Question: at which share of In replaced by Al does the lattice parameter a of InSe (rock salt) reach 5.4381 Å, within 0.0300 Å? Calculations with MACE-MPA-0 in MACE answer it. Runs are possible only at the following settings: 0, 25, 50, 75 and 100 %.

At 75 % the first run gives 5.6050 Å. This is too high, and one run does not show which way to go. A second run at 25 % gives 5.8351 Å. Since the last step led away from the target, the search turns to 100 %, which gives 5.4554 Å. The target 5.4381 Å is met within the tolerance, and the search ends.